### Search for the biaxial strain in the (001) plane at which MnCoB8 (P2/m) reaches a target volume per atom

Runs with SevenNet-l3i5 in SevenNet 0.13.0 determine at which biaxial strain in the (001) plane the volume per atom of MnCoB8 (P2/m) comes to 7.5 Å³, within 0.1 Å³. Runs are possible only at the following settings: -1.5, 0, +1.5 and +3 %.

At 0 % the result is 7.3 Å³.

So far the result is too low, and because stretching a crystal usually gives it more volume, the search moves to +1.5 %: 7.5 Å³. This meets the target within the tolerance. The search ends after two runs.